To find the strain along [1-100] under uniaxial stress for which the minimum optical phonon frequency of Al2PN (R3m) equals 149.6 cm⁻¹ within 0.4 cm⁻¹, we run a series of PET-OMat-S calculations in UPET. We can run calculations at -0.8, 0, +0.8 and +1.6 %, and at no other settings.

The search begins at 0 %, with a result of 157.7 cm⁻¹. This is too high, and a single run does not show which way to go, so a second run follows at -0.8 %. It gives 157.9 cm⁻¹. That step led away from the target. Trying +0.8 %, on the opposite side, gives 151.6 cm⁻¹. A linear estimate from the last two results puts the target near +1.31 %. We therefore run at +1.6 %, the closest available setting, and obtain 149.8 cm⁻¹. The result falls within the tolerance, which completes the search in four runs.